The aim was to find which of 11 crystals that contain tellurium had a minimum direct gap of 0.816 eV, within 0.020 eV. The minimum direct gap was calculated with r2SCAN in VASP for one candidate at a time. Values of the formation energy for each candidate were available from earlier calculations and are listed in the following table.

```
candidate      structure  formation energy (eV/atom)
AlGaCu2Te2Se2         C2                     -0.5046
GaIn3Te4            I422                     -0.3180
Sc2TeS2             Immm                     -1.9379
Na2Cu2TeSe          P4mm                     -0.6482
Li2SnTe3            Imm2                     -0.6971
Bi3SbTe5Se            Cm                     -0.2525
Cd2HgTe2S           Imm2                     -0.4496
Pb4TeSe3           Pm-3m                     -0.6060
MgCdHgTe3           P3m1                     -0.5964
SrGeTeS6            P312                     -0.4663
Sc2SnTe4           I-4m2                     -0.9947
```

Earlier results for crystals that contain tellurium showed that those with a higher formation energy mostly had a smaller minimum direct gap, and this guided the choice of candidates.

For MgCdHgTe3, the first candidate, the calculated minimum direct gap was 0.677 eV. To raise the result, a candidate with a lower formation energy was selected, namely Li2SnTe3 (-0.6971 eV/atom). It gave 0.807 eV. This crystal matched the target of 0.816 eV, and the search ended after two runs.